# Finding the biaxial strain in the (001) plane that gives SrS (rock salt) a wanted band gap

The task: find the biaxial strain in the (001) plane at which SrS (rock salt) has a band gap of 2.833 eV, to within 0.004 eV. Each run is an r2SCAN calculation in VASP. Only the settings -1.5, -0.75, 0, +0.75 and +1.5 % are available for runs.

The first run, at −0.75 %, gives 2.868 eV.

The value is too high. With only one run we cannot yet tell which direction lowers it, so a second run follows at +0.75 %: 2.910 eV.

From the last two runs, a linear estimate puts the target at about −2.00 %. At −1.5 %, the nearest available setting, the result is 2.831 eV.

This meets the target within the tolerance, and the search ends.